The aim is to find the biaxial strain in the (0001) plane at which Se (P3_121) has a minimum direct gap of 1.05 eV, to within 0.02 eV. The runs use HSE06@PBE in GPAW. The geometries used here had been relaxed with PBE+D3(BJ) first. The available settings are -2.4, -1.6, -0.8 and 0 %, and no others.

At 0 %, the result is 1.08 eV. Too high on the first run, at the edge of the range. Only one direction is left to search. With −0.8 %, the result is 1.00 eV. The search ends without a match. The target of 1.05 eV falls between the results for −0.8 % and 0 %, two neighbouring settings, and neither result is close enough. 0 % comes nearest with 1.08 eV. Interpolating linearly puts the target at about −0.30 %.